**The density of crystals of space group Amm2 and the search for a given value**

Using PBE in SIESTA, I calculated the density for one candidate at a time, to find which of 12 crystals of space group Amm2 reaches 5.037 g/cm³ within 0.200 g/cm³. The table below lists the mean atomic mass of each candidate, which was known beforehand:

```
candidate   mean atomic mass (u)
Li3La3Si4                     55
NbSe2F                        67
YVCoCu                        66
Si2Ge3Sn2C                    65
Sr4InAuN2                     86
In4AsP3                       78
BaSrZr2O6                     50
Ti2Co3Mo3                     70
Cu5AuSn2                      94
Ni2Pt4Ge3                    124
BaZr2PbO6                     62
RbIn3C5                       54
```

For crystals of space group Amm2, earlier results indicate that the density is mostly higher where the mean atomic mass is higher. The choice of candidates followed this. Starting with NbSe2F, I obtained a density of 4.067 g/cm³. As the value was too low, I moved to In4AsP3, whose mean atomic mass of 78 u is higher. It gave 4.710 g/cm³. From a linear estimate through the last two results, a mean atomic mass of about 84 u would be needed. The nearest candidate left was Sr4InAuN2, at 86 u, giving 5.654 g/cm³. I regret that the search ended without finding a crystal that meets the requirement. By the rule that guided it and by the results obtained, the mean atomic mass of the wanted crystal should fall between 78 u and 86 u. No untried candidate lies in that interval. Of all the crystals computed, In4AsP3 came closest, with 4.710 g/cm³.